The aim is to find the strain along [001] under uniaxial stress at which WMo2Si6 (C222) has a minimum direct gap of 1.668 eV, to within 0.008 eV. Calculations use PBE0 in VASP. The crystal structures were relaxed beforehand with r2SCAN. Only the settings -2.4, -1.6, -0.8 and 0 % can be used.

At −0.8 %, the first run gives 1.721 eV. The result exceeds the target. With one point the direction is unknown, so we try −1.6 %, which gives 1.669 eV. This is within the tolerance, so the search ends.